The task is to find the strain along a shortest lattice vector under uniaxial stress that brings the electron affinity of GeSnSb4Te8 (single layer) to 4.37 eV. A deviation of up to 0.01 eV is accepted. We use PBE in GPAW. We can compute results at -1, 0, +1 and +2 %, and at no other setting.

The first run, at 0 %, gives 4.24 eV. This value is too low. With only one run, the direction is open. A second run at +1 % gives 4.30 eV. Drawing a straight line through the last two results gives about +2.2 %. The run at +2 %, the nearest setting, yields 4.37 eV. This meets the target of 4.37 eV within the tolerance. The search ends after three runs.